The task: find the biaxial strain in the (010) plane at which the volume per atom of Si2N2O (Cmc2_1) comes to 11.98 Å³, within 0.03 Å³. The runs use PET-OMat-S in UPET 0.3.1. We may pick from -3, -2, -1 and 0 %. No other setting can be run.

At −2 %, the first run gives 11.79 Å³. Our value is too low. Because stretching a crystal usually gives it more volume, the search moves toward 0 %. That run gives 12.16 Å³. By a straight line through the last two points, the target lies at about −1.0 %. The run at −1 %, the nearest setting, gives 11.97 Å³. The result matches 11.98 Å³ within the tolerance. We stop here.